At which pressure does the lattice parameter a of Al2Ga3Sb5 (R3m) reach 4.270 Å, within 0.007 Å? Calculations with PET-OMat-S+D3(BJ) in UPET 0.3.1 answer this. Runs can only be done at 0, 1.5, 3 and 6 GPa. Nothing in between is available.

We start at 6 GPa and obtain 4.209 Å. The value so far is too low. Since pressure usually shortens the lattice parameters, the next run moves to 1.5 GPa, which gives 4.304 Å. A straight line through the last two runs reaches the target at about 3.1 GPa. The nearest available setting is 3 GPa, which gives 4.269 Å. This lies within the tolerance, and the search ends.

All runs from this section appear below in the order of calculation.

| pressure (GPa) | a (Å) |
|---|---|
| 6 | 4.209 |
| 1.5 | 4.304 |
| 3 | 4.269 |